## A screen of crystals that contain tantalum for a given formation energy

Target: a formation energy of -2.5585 eV/atom ± 0.1000 eV/atom, sought among 15 crystals that contain tantalum. Each candidate is a separate SevenNet-l3i5 calculation in SevenNet. The candidates and their previously known mean atomic mass are listed here.

| candidate | structure | mean atomic mass (u) |
|---|---|---|
| K2TaNbO6 | P4/mmm | 45 |
| Ba2TaGaO6 | Fm-3m | 62 |
| Ba3Hf2TaO9 | P4/mmm | 73 |
| CsLiTa2O6 | Fm-3m | 60 |
| Ta4VN5 | I4/m | 84 |
| TaBiO4 | Pmn2_1 | 76 |
| LaScTa2O8 | I-4 | 56 |
| TaReB4 | P-6m2 | 68 |
| TaAl2 | P6/mmm | 78 |
| Hf3Ta3Sb2 | Pmm2 | 165 |
| Ta2Nb4HgSn | Pm | 132 |
| CaTaNb2O6 | Amm2 | 50 |
| Ta9Co2S6 | P-62m | 114 |
| Na2TaBr6 | Fm-3m | 78 |
| Ta3Mo3Si2C4 | P-3m1 | 78 |

Among crystals that contain tantalum, a higher mean atomic mass has mostly gone with a higher formation energy in earlier results. The search used this as a guide.

The search begins with CaTaNb2O6, whose formation energy comes out at -2.2259 eV/atom.

With the result too high, the next choice is K2TaNbO6, which has a lower mean atomic mass (45 u). The calculation gives -2.5520 eV/atom.

This crystal is therefore the one sought, and the search ends here.